# Lattice parameter c of H2C7S6 (P-1) as a function of pressure

The question is which pressure gives H2C7S6 (P-1) a lattice parameter c of 12.010 Å, allowing 0.020 Å. It is settled by HSE06+D3 calculations in VASP 6.6.1. Runs exist for 0, 2, 4 and 6 GPa only.

A first calculation at 0 GPa returns 12.265 Å.

The value so far is too high. Since pressure usually shortens the lattice parameters, the next setting is 4 GPa, on the side this points to. It gives 12.053 Å.

The direction was right but the step too small. At 6 GPa, further on, the result is 11.965 Å.

The search ends without a match. The target of 12.010 Å falls between the results for 4 GPa and 6 GPa, two neighbouring settings, and neither is within the tolerance. 4 GPa is closer, with 12.053 Å, and a straight line between the results meets the target at about 5.0 GPa.